# A hunt through point defects in crystals that contain sulfur for a target maximum gap near the Fermi level

We are looking for a crystal with a maximum gap near the Fermi level of 1.523 eV, within 0.050 eV, among 11 point defects in crystals that contain sulfur. The maximum gap near the Fermi level of each candidate is calculated with WC in SIESTA, one by one. From previous calculations, the candidates have these values of distance to the site's neighbours:

| candidate | crystal structure | defect | mean distance to neighbours (Å) |
|---|---|---|---|
| Mg3ZnS4 | Pm-3m | Ag-doped, cell of 32 atoms | 2.6867 |
| Zn2CdS3 | P3m1 | Sb-doped, cell of 24 atoms | 2.7040 |
| Li2ZnSnS4 | I-4 | Ga-doped, cell of 32 atoms | 2.3030 |
| Zn8SeS7 | P3m1 | 4.76% Cl | 2.5126 |
| CaBiS2F | – | 12.5% Br, sheet | 3.2609 |
| MoS2 | – | Re-doped, sheet, cell of 36 atoms | 2.3844 |
| PtS | P4_2/mmc | Bi-doped, cell of 32 atoms | 2.6907 |
| ZnCu2GeSe2S2 | Pmn2_1 | 25% I | 2.7432 |
| VAg3Se3S | R3m | P-doped, cell of 32 atoms | 2.3684 |
| Cd5Te4S | R3m | I-doped, cell of 30 atoms | 3.0305 |
| Zn4Cd2SeS5 | P3m1 | Cu-doped, cell of 36 atoms | 2.3455 |

Past results for point defects in crystals that contain sulfur point the way, since a larger distance to the site's neighbours in these crystals has mostly come with a smaller maximum gap near the Fermi level. Our first calculation, for Sb-doped Zn2CdS3, gives 1.261 eV. That falls short of the target, which points to a smaller distance to the site's neighbours. The choice is Zn8SeS7 with 4.76% Cl, with a distance to the site's neighbours of 2.5126 Å, and it comes out at 1.426 eV. On a straight line through the last two results, the target falls at a distance to the site's neighbours of about 2.4001 Å. So we try Re-doped MoS2, the closest one left at 2.3844 Å, and get 1.537 eV. That matches the target of 1.523 eV, so this crystal is the one the search was after.